The task is to find the biaxial strain in the (0001) plane at which the volume per atom of GaIn3Se3S (P3m1) reaches 28.010 Å³, within 0.060 Å³. We answer this with PBE+D3(BJ) calculations in VASP. Only the settings -1.2, 0, +1.2 and +2.4 % can be used for runs.

At 0 %, the first calculation gives 27.304 Å³. The current value is too low. Since stretching a crystal usually gives it more volume, the next setting has to lie on the side that corrects this, which is +1.2 %. It gives 27.701 Å³. A linear estimate based on the last two runs points to about +2.1 %. At +2.4 %, the closest setting available, we obtain 28.047 Å³. The result is within the tolerance, which ends the search.